## Looking through point defects in crystals that contain platinum for a wanted change in volume per atom

Which of 9 point defects in crystals that contain platinum has a change in volume per atom of -4.58 %, within 0.20 %? The change in volume per atom is calculated with rev-vdW-DF2 in VASP 6.6.1, one candidate at a time.

Distance to the site's neighbours for each candidate, from earlier calculations:

```
candidate,crystal structure,defect,mean distance to neighbours (Å)
Pt2Se3S,Pm,25% Sb,2.7043
Pt3TeSe4S,Cm,"I-doped, cell of 27 atoms",2.7730
PtSnSe4,P-3m1,"W-doped, cell of 24 atoms",2.5419
PtPBr,P3m1,"C-doped, cell of 27 atoms",1.9788
TiPtS4,P-3m1,"Ta-doped, cell of 24 atoms",2.4709
TaPtSe4,P-3m1,"P-doped, cell of 24 atoms",2.3715
HfPtSe4,P-3m1,6.25% Sb,2.6457
HfPtTe2S2,Pm,"Se-doped, cell of 24 atoms",2.6220
PdPtSe2S2,P-1,25% Br,2.7380
```

Earlier results for point defects in crystals that contain platinum show that those with a larger distance to the site's neighbours mostly have a larger change in volume per atom. Used this to choose the next candidate.

Run 1: Ta-doped TiPtS4, with a change in volume per atom of 1.11 %. Result above target. Next candidate C-doped PtPBr, whose distance to the site's neighbours of 1.9788 Å is smaller. It gives -4.57 %. This is the crystal sought (target -4.58 %). Search stopped after two runs.